**A crystal with a set formation energy, sought among crystals that contain scandium**

Sought: which of 14 crystals that contain scandium has a formation energy of -1.558 eV/atom, within 0.090 eV/atom. The formation energy is calculated with PBEsol in VASP, one candidate at a time.

Values of mean nearest-neighbour distance from earlier calculations are given for each candidate in the table below.

```
candidate	mean nearest-neighbour distance (Å)
LaSc2AlO6 (R32)	1.9541
Sc2AlInN4 (R-3m)	2.1897
ScN (NiAs type)	2.2635
Sc5Al3N8 (R-3m)	2.1442
ScTaCO (P-6m2)	2.1772
DyScTe2 (R-3m)	2.9564
Mg2ScTa (Pmm2)	2.9015
Sc4NiPd3Sb4 (P-43m)	2.6631
La3ScIn4 (I4mm)	3.1659
KScNb2O6 (P4/mmm)	2.1433
Sc4CuAg3O8 (R-3m)	2.0150
ScCu2Pd (P4/mmm)	2.7159
Sc2CuSiN4 (P-6m2)	1.9420
YSc4BN6 (P2/m)	2.1025
```

Among crystals that contain scandium, a larger mean nearest-neighbour distance has mostly gone with a higher formation energy in earlier results. The choice is guided by this.

The first candidate is La3ScIn4, with a formation energy of -0.489 eV/atom.

The value lies above the target. A smaller mean nearest-neighbour distance is therefore sought, and ScCu2Pd, at 2.7159 Å, gives -0.341 eV/atom.

The rule of thumb fails for ScCu2Pd: its result lies further from the target. The mean nearest-neighbour distance therefore does not decide alone. More candidates follow. Since the last value exceeds the target, a candidate with a smaller mean nearest-neighbour distance is chosen. ScTaCO (2.1772 Å) gives -1.571 eV/atom.

The search is complete after three runs: ScTaCO gives -1.571 eV/atom.